### Search among crystals of three elements for a given effective electron mass

Goal: an effective electron mass of 0.346 mₑ, within 0.008 mₑ, among 9 crystals of three elements. One candidate per run, calculated with r2SCAN in the unnamed code.

From earlier calculations, the candidates have the following values of band gap:

| candidate | band gap (eV) |
|---|---|
| Mg3Zn2O5 (C2/m) | 3.5 |
| GeSO3 (P2_1/m) | 3.8 |
| Ga3AlN4 (P3m1) | 2.8 |
| Al2InP3 (P3m1) | 1.6 |
| Cd2Sb2O7 (C2/m) | 1.5 |
| Mg2VO3 (C2/m) | 1.6 |
| CsMgBi (P4/nmm) | 1.0 |
| K3I2Cl (P-3m1) | 4.5 |
| CsCaBr3 (cubic perovskite) | 5.2 |

Earlier results for crystals of three elements indicate that those with a larger band gap mostly have a larger effective electron mass, and the search uses this. Run 1: CsMgBi, giving 0.117 mₑ. Too low. A candidate with a larger band gap is next, Ga3AlN4 (2.8 eV), which gives 0.218 mₑ. The linear estimate from the last two results is a band gap of about 5.1 eV. The closest candidate left is CsCaBr3, at 5.2 eV, which gives 0.348 mₑ. With this crystal the target 0.346 mₑ is met, and the search ends after three runs.